This experiment searches 11 crystals with the zinc-blende structure for an elastic constant C12 of 40.13 GPa, with a tolerance of 3.00 GPa. The elastic constant C12 of each candidate is obtained separately with r2SCAN in the unnamed plane-wave code. The candidates and their volume per atom, as obtained in earlier calculations, are set out below.

```
candidate  volume per atom (Å³)
CuCl                       19.2
CuSe                       20.1
InGe                       29.0
CuO                        11.1
ScN                        14.5
CuTe                       24.9
ZnTe                       28.6
HgS                        26.1
CuS                        17.2
InN                        15.6
GaAs                       22.7
```

For crystals with the zinc-blende structure, previous results show that the elastic constant C12 is mostly lower where the volume per atom is larger. The next candidate is chosen with this in mind.

The search starts with CuCl, which gives 53.35 GPa. Since the value lies above the target, CuSe is chosen for its larger volume per atom of 20.1 Å³. Its result is 73.80 GPa. Against the rule of thumb, CuSe lies further from the target than before. The volume per atom evidently does not decide the matter alone, and the search goes on. Since the value lies above the target, CuTe is chosen for its larger volume per atom of 24.9 Å³. Its result is 59.78 GPa. This is too high, so a crystal with a larger volume per atom is taken next: ZnTe, with 28.6 Å³. It gives 38.84 GPa. That identifies the crystal in question, and the search stops here.